Goal: an ionisation energy of 5.750 eV, within 0.030 eV, among 9 sheets that contain selenium. One candidate per run, calculated with PBEsol+D3 in SIESTA 5.4.2. Geometries were relaxed with PBE+D3(BJ) in a preceding step. From earlier calculations, the candidates have the following values of band gap:

| candidate | form | band gap (eV) |
|---|---|---|
| BiSb3Te4Se2 | 2 layers | 0.424 |
| Bi2Sb2Te3Se3 | single layer | 0.745 |
| As2Se3 | 2 layers | 0.737 |
| Sn3Se2S4 | single layer | 1.223 |
| BiSbTeSe2 | 3 layers | 0.441 |
| MgIn2Se4 | single layer | 0.791 |
| GaSe | 4 layers | 1.151 |
| In2SeS | 2 layers | 1.247 |
| BiSb5Te6Se3 | single layer | 0.726 |

Earlier results for sheets that contain selenium indicate that those with a larger band gap mostly have a higher ionisation energy, and the search uses this. The search starts with GaSe, whose ionisation energy comes out as 5.135 eV. The result lies below the target, so the search moves to a larger band gap. In2SeS, at 1.247 eV, gives 5.751 eV. This crystal is the match, found after two runs.